Looking for a band gap of 1.886 eV within 0.100 eV among 9 crystals of space group P-43m, calculating one candidate at a time with PBEsol in the unnamed plane-wave code. Earlier calculations give the mean nearest-neighbour distance for all candidates, collected in this table.

| candidate | mean nearest-neighbour distance (Å) |
|---|---|
| CuAg3Br4 | 2.51 |
| Ag4SO | 2.09 |
| ZrHf3O8 | 2.09 |
| Li3VS4 | 2.26 |
| Au4SO | 2.08 |
| TaCu3Te4 | 2.58 |
| Sc4Au4Ge3Sn | 2.69 |
| ScAl3N4 | 1.93 |
| Cu4SO | 1.88 |

Among crystals of space group P-43m, a larger mean nearest-neighbour distance mostly goes with a smaller band gap in earlier results. We use that to guide the choice.

Starting with TaCu3Te4: 1.046 eV. Too low, so we chose CuAg3Br4, with a smaller mean nearest-neighbour distance of 2.51 Å. It gives 0.475 eV. Not what the rule of thumb predicted: CuAg3Br4 is further off. Mean nearest-neighbour distance isn't everything here. On to the next. Since the result is too low, I chose a crystal with a smaller mean nearest-neighbour distance next, namely Li3VS4 (2.26 Å), and it gives 1.897 eV. That matches 1.886 eV within the tolerance, so this is our crystal.